### Dependence of the minimum direct gap of ZnCu2O4 (I4_1/a) on biaxial strain in the (001) plane, with a search for a set value

This section determines the biaxial strain in the (001) plane at which the minimum direct gap of ZnCu2O4 (I4_1/a) reaches 0.538 eV, within 0.020 eV. The answer is obtained from LDA calculations in GPAW 26.7.0. Before these calculations, all structures were relaxed with r2SCAN. The available runs are restricted to the settings -2.4, -1.2, 0, +1.2 and +2.4 %.

A first calculation at +1.2 % gives 0.505 eV.

The result lies below the target. To establish the direction, a second calculation is carried out at +2.4 %, which yields 0.378 eV.

Since the last step increased the distance to the target, the setting is changed to 0 %, on the opposite side. The result is 0.587 eV.

No setting meets the tolerance. The target of 0.538 eV lies between the results for the neighbouring settings 0 % and +1.2 %, but neither is close enough. The nearer of the two is +1.2 %, with 0.505 eV. Linear interpolation between the two results reaches the target at about +0.7 %.